The search looks among 11 crystals of space group I4/mmm for one with a bulk modulus of 76.86 GPa, to within 8.00 GPa. Candidates are calculated one after the other with PBEsol in the unnamed plane-wave code. For each candidate, the volume per atom is already known from earlier calculations:

\begin{tabular}{lr}
\hline
candidate & volume per atom (Å³) \\
\hline
TaW5Mo2 & 15.791 \\
Al2Pt & 14.941 \\
YPd2Si2 & 16.623 \\
Zn2AlCu5 & 12.132 \\
CrN & 8.430 \\
Co2Ni5Pt & 11.112 \\
CoAuSn & 16.728 \\
Li5BrCl4 & 17.011 \\
Nb2Au3 & 16.972 \\
V8Au & 13.358 \\
BaCu2S2 & 18.269 \\
\hline
\end{tabular}

In earlier results for crystals of space group I4/mmm, volume per atom and bulk modulus have mostly moved in opposite directions, a larger volume per atom going with a lower bulk modulus. This helps decide which candidate to try.

1. The first candidate is V8Au, with a bulk modulus of 202.39 GPa.
2. Since the value is too high, the search turns to a larger volume per atom, choosing BaCu2S2 (18.269 Å³). It gives 77.59 GPa.

Since the value is within the tolerance, this crystal is the answer, and no further crystals need to be checked.